We sought the pressure at which the band gap of CaTi2PbSO5 (Amm2) reached 1.84 eV to within 0.02 eV, using r2SCAN+rVV10 calculations in the unnamed code. The available runs covered 0, 2.5, 5 and 10 GPa and no other settings.

A first run at 2.5 GPa gave 1.93 eV.

The result exceeded the target. To find the direction, a second run followed at 0 GPa, which gave 2.00 eV.

From a straight line through the last two points, the target lay at about 5.7 GPa. The run at 5 GPa, the nearest setting, gave 1.85 eV.

This met the target of 1.84 eV within the tolerance after three runs in total.